## Picking one of the crystals of space group R3m that contain selenium by its minimum direct gap

The goal is a minimum direct gap of 2.22 eV, within 0.10 eV, among 12 crystals of space group R3m that contain selenium. The candidates are calculated one by one with PBE0 in VASP 6.6.1. Structure relaxation was done separately with PBEsol before the calculations shown here. The following table lists the mean atomic mass of all candidates, which is already available.

```
candidate,mean atomic mass (u)
BePbSeS,82
NaSeCN,32
Zn5Se2S3,58
Ge2TeSe,88
Ba4GeTe4Se,121
CuSbSeO,70
MgHg3Se2S2,106
Mg2Zn2TeSe3,68
ZnCdTeSe,96
Zn3Cd2Se2S3,68
Mg2Cd2TeSe3,80
Mg2Hg2TeSe3,102
```

Since earlier results for crystals of space group R3m that contain selenium show that those with a higher mean atomic mass mostly have a smaller minimum direct gap, we let the mean atomic mass guide which candidate comes next.

1. A first calculation for Zn3Cd2Se2S3 gives a minimum direct gap of 2.97 eV.
2. That is too high, so a crystal with a higher mean atomic mass is next: BePbSeS, whose mean atomic mass is 82 u. It gives 3.50 eV.
3. The value for BePbSeS moved against the expected direction, so the mean atomic mass is not all that counts here. We proceed with the remaining candidates. Because the result is too high, we choose MgHg3Se2S2 next, whose mean atomic mass of 106 u is higher. Its value is 1.10 eV.
4. Fitting a straight line through the two most recent results gives a mean atomic mass of about 95 u, and the nearest remaining candidate, ZnCdTeSe at 96 u, yields 2.26 eV.

This crystal therefore fulfils the search, which ends after four runs.